## Adjustment of pressure to obtain a given mean nearest-neighbour distance in CoNi2Si6 (I4/mmm)

This section determines the pressure at which the mean nearest-neighbour distance of CoNi2Si6 (I4/mmm) reaches 2.2780 Å, within 0.0010 Å. The question is answered by calculations with PBEsol in VASP 6.6.1. The set of permitted settings comprises 0, 1.5, 3, 4.5 and 6 GPa and nothing beyond these.

The search begins at 1.5 GPa, where the result is 2.2955 Å. The result so far is too high. The relation that pressure usually brings the atoms closer together determines the side on which the search continues, and the calculation at 4.5 GPa yields 2.2837 Å. Drawing a straight line through the two most recent runs gives an estimate of about 5.9 GPa. Of the available settings, 6 GPa lies nearest, and the run there gives 2.2781 Å. The target is thereby reached within the tolerance, and the search closes after three runs.